## Finding the thickness of a film with (110) faces that gives Ni (fcc) a chosen surface energy

Calculations with MACE-MPA-0 in MACE locate the thickness of a film with (110) faces at which the surface energy of Ni (fcc) comes to 2.5 J/m², accepting a deviation of 0.1 J/m². We compute this quantity only at 3.7, 4.9, 6.1 and 7.3 Å.

The search begins at 6.1 Å, which yields 3.0 J/m². This is too high, and a single run does not show which way to go, so we add a second run at 3.7 Å, which gives 2.4 J/m². The result meets the tolerance, and no further runs are needed.